# A crystal with the wanted maximum zone-centre phonon frequency without LO shift among crystals that contain germanium

To find a maximum zone-centre phonon frequency without LO shift of 342 cm⁻¹ within 20 cm⁻¹ among 13 crystals that contain germanium, we calculated the candidates one at a time with GFN1-xTB in tblite. The mean atomic mass is already known for every candidate and is listed below.

```
candidate   structure  mean atomic mass (u)
Si3Ge4Sn        P-4m2                  61.7
ZrSi4GeN8          Pm                  27.7
Si3Ge2Sn         Imm2                  58.0
Si8Ge3Sn         P3m1                  46.8
Si4Ge7Sn           Cm                  61.6
GeC              P3m1                  42.3
Si3Ge            P2/m                  39.2
ZrSi4GeN8         R3m                  27.7
TaSi4Ge2C3       P3m1                  47.5
Si2Ge3Sn3        Pmm2                  78.8
Ge4Sn           I-4m2                  81.8
TaSi3Ge4         Amm2                  69.5
SiGe6Sn3          R3m                  82.0
```

Among crystals that contain germanium, a higher mean atomic mass has mostly gone with a lower maximum zone-centre phonon frequency without LO shift in earlier results, and the search uses that as a guide.

The first candidate is Si4Ge7Sn, with a maximum zone-centre phonon frequency without LO shift of 420 cm⁻¹. That is too high, so next comes a crystal with a higher mean atomic mass: TaSi3Ge4, at 69.5 u. It gives 341 cm⁻¹. So this is the crystal we were looking for.